## The refractive index of crystals that contain silicon: locating a target value

The question to be answered is which of 10 crystals that contain silicon has a refractive index of 1.777, within 0.030. The refractive index is calculated for one candidate at a time with r2SCAN+D4 in the unnamed plane-wave code. For each candidate, the minimum direct gap has been calculated previously. These values are collected in the table.

\begin{tabular}{lrr}
\hline
candidate & structure & minimum direct gap (eV) \\
\hline
AlAgSiS4 & I-4 & 3.5 \\
SiO2 & Pa-3 & 5.5 \\
SiBPN4 & R3 & 5.2 \\
SiC & wurtzite & 4.5 \\
MgSiO3 & Cmcm & 6.1 \\
SiS2 & Ibam & 3.5 \\
SiS2 & C222\_1 & 3.1 \\
SiO2 & C222\_1 & 6.4 \\
Ca2SiO4 & I4/mmm & 5.7 \\
Ga2SiS & I-42d & 1.9 \\
\hline
\end{tabular}

For crystals that contain silicon, earlier results indicate that the refractive index is mostly lower where the minimum direct gap is larger. This trend is used in choosing the next candidate.

1. For SiC, taken first, the refractive index comes out as 2.563.
2. This is too high, so a crystal with a larger minimum direct gap is taken next: SiO2 (C222_1), whose minimum direct gap is 6.4 eV. It gives 1.479.
3. Drawing a straight line through the two most recent results places the target near a minimum direct gap of 5.9 eV. The candidate closest to this is MgSiO3 (6.1 eV), which yields 1.782.

The crystal sought has thus been found, after three runs.